**Crystals that contain oxygen: screening by shear modulus**

Calculations with SevenNet-0+D3(BJ) in SevenNet are used to identify, among 14 crystals that contain oxygen, a crystal with a shear modulus of 85.48 GPa, within 3.00 GPa. Candidates are taken one at a time. The candidates and their formation energies, taken from earlier calculations, are as follows.

| candidate | formation energy (eV/atom) |
|---|---|
| ScAl2InO6 (R3) | -2.85 |
| ScTaSi2O8 (I-4m2) | -3.03 |
| Y4HfGe3O14 (R-3m) | -2.96 |
| Sc2AlGaO6 (Cm) | -3.01 |
| Hf4SN4O (Cm) | -1.75 |
| AlInSi2O7 (C2/m) | -2.65 |
| Ga2O3 (R-3c) | -1.94 |
| ScTaSiGeO8 (I-4m2) | -2.72 |
| Bi3As5O12 (P1) | -1.26 |
| Hf2GeSnO8 (Cmm2) | -2.65 |
| Ga2InBiO6 (P-3m1) | -1.68 |
| Y2GaInO6 (P-6m2) | -2.74 |
| MgZnGa4O8 (F-43m) | -2.06 |
| SiSnPb2O8 (Cmm2) | -1.51 |

For crystals that contain oxygen, a higher formation energy has in earlier results usually been accompanied by a lower shear modulus. The next candidate was selected accordingly.

ScAl2InO6 is calculated first and gives 90.97 GPa. This result is too high, so a crystal with a higher formation energy is taken next: ScTaSiGeO8, with -2.72 eV/atom. It gives 87.12 GPa. This crystal is therefore the one sought.